Screening crystals of space group C2/m for a target transverse speed of sound

Using GFN1-xTB in tblite, we calculate the transverse speed of sound of 11 crystals of space group C2/m one by one until we find a transverse speed of sound of 3.444 km/s within 0.080 km/s. The table lists the mean atomic mass of the candidates, which is known in advance.

```
candidate	mean atomic mass (u)
Si3Sn	50.74
Ti2VCN2	31.12
V3CN2	32.14
TaW6	183.43
TiRu3O8	39.92
SiSn	73.40
Ti5C2N3	30.54
NbW6	170.85
CrW7	167.36
Zr2HfWS8	66.77
Si5Sn	43.19
```

In earlier work on crystals of space group C2/m, crystals with a higher mean atomic mass mostly had a lower transverse speed of sound. We rely on this trend, within crystals of space group C2/m, to pick the next candidate.

The first candidate is CrW7, and its transverse speed of sound comes out as 2.807 km/s. As the value falls short of the target, the next candidate is chosen with a lower mean atomic mass. This is SiSn (73.40 u), which yields 2.341 km/s. The value for SiSn departs from the target, contrary to the guide. The mean atomic mass is evidently not the only thing that matters, so we keep searching. With the value too low, the next choice is Ti5C2N3, which has a lower mean atomic mass of 30.54 u and gives 4.771 km/s. From the last two results, a linear estimate gives a mean atomic mass of about 53.95 u. Among the crystals not yet calculated, Si3Sn is closest with 50.74 u. Its result is 3.209 km/s. Drawing a straight line through the last two results, we expect the target at a mean atomic mass of roughly 47.70 u. We take Si5Sn (43.19 u) and obtain 3.489 km/s. The search ends here, since this is the crystal we wanted.